# Adjusting strain along [100] under uniaxial stress to reach a set uniaxial stress for FeSi2 (P4/mmm)

Calculations with PBE in GPAW 26.7.0 are used to find the strain along [100] under uniaxial stress at which the uniaxial stress of FeSi2 (P4/mmm) equals -2.21 GPa to within 0.40 GPa. The search is confined to -1.5, -0.75, +0.75 and +1.5 %, since runs are possible at these settings only.

Starting at +0.75 %, the result is 2.18 GPa. Status: the value is too high. It is known that more stretching needs more tensile stress. Setting -1.5 % lies on the side this indicates, and its result is -4.70 GPa. By a linear estimate the target lies at about -0.69 %. The nearest setting, -0.75 %, is run next and gives -2.25 GPa. This meets the target: at -0.75 % the value is -2.25 GPa, after three runs.